The task in this entry is to find, among 12 sheets that contain tellurium, one whose band gap is 0.356 eV within 0.040 eV. Each candidate is calculated separately with rVV10 in Quantum ESPRESSO 7.5.

Earlier calculations give the following values of mean nearest-neighbour distance for the candidates.

```
candidate	form	mean nearest-neighbour distance (Å)
Sc2GeTe2Se2	single layer	2.7658
SiSnTe	single layer	2.9576
MoTeS	2 layers	2.5614
GeBi2Te2Se2	single layer	2.9577
GeBi2Te3Se	single layer	3.0160
HfTe2	single layer	2.9236
SiPbTeC	2 layers	2.1667
YSiTe3	2 layers	2.6360
GeSb2Te4	single layer	3.0183
PbBi2Te4	single layer	3.1771
ZrHfTe2Se2	2 layers	2.7784
GeBi2Te4	single layer	3.0810
```

For sheets that contain tellurium, earlier results show that a larger band gap mostly comes with a larger mean nearest-neighbour distance. This guides my choice among the candidates. The first candidate is ZrHfTe2Se2, and its band gap comes out as 0.000 eV. The value falls short of the target. Next comes GeSb2Te4, with a larger mean nearest-neighbour distance of 3.0183 Å, and it gives 0.291 eV. A linear estimate from the last two results places the target near a mean nearest-neighbour distance of 3.0719 Å. The closest remaining candidate is GeBi2Te4 (3.0810 Å). It gives 0.952 eV. After three runs, I have not found a suitable crystal. The results and the search rule place the mean nearest-neighbour distance of the wanted crystal between 3.0183 Å and 3.0810 Å, and no candidate left untried lies in that interval. The nearest value I obtained was 0.291 eV, for GeSb2Te4.